This section searches 11 films that contain nitrogen for a band gap of 1.832 eV, with a tolerance of 0.080 eV. The band gap of each candidate is computed in turn with the unnamed plane-wave code at the PBEsol level.

Earlier calculations provide the mean nearest-neighbour distance for all candidates, as listed below.

```
candidate	crystal structure	film	mean nearest-neighbour distance (Å)
YSc2N3(001)	Immm	4.9 Å	2.2594
Ca2NCl(11-20)	R-3m	10.9 Å	2.4262
KCSN(010)	Pbcm	9.9 Å	1.7041
GaN(11-20)	wurtzite	14.3 Å	1.9132
AlGa3In2N6(10-10)	P31m	4.9 Å	1.9105
TiMoN2(10-10)	P-3m1	12.3 Å	2.0389
ZrTiNbN3(11-20)	P3m1	6.2 Å	2.0436
MgSiN2(11-20)	P3m1	10.8 Å	1.7698
TiSiN2O(010)	Cc	11.6 Å	1.6974
Al2In2PN3(010)	Cm	8.8 Å	1.9790
NbWCN(11-20)	P3m1	8.7 Å	2.1114
```

Earlier results for films that contain nitrogen show that those with a larger mean nearest-neighbour distance mostly have a smaller band gap. This was used to guide the choice.

The first candidate is YSc2N3(001), with a band gap of 0.000 eV. The value is under the target. Next is GaN(11-20), whose mean nearest-neighbour distance is smaller, at 1.9132 Å. The result is 1.818 eV. This crystal is therefore the one that was looked for.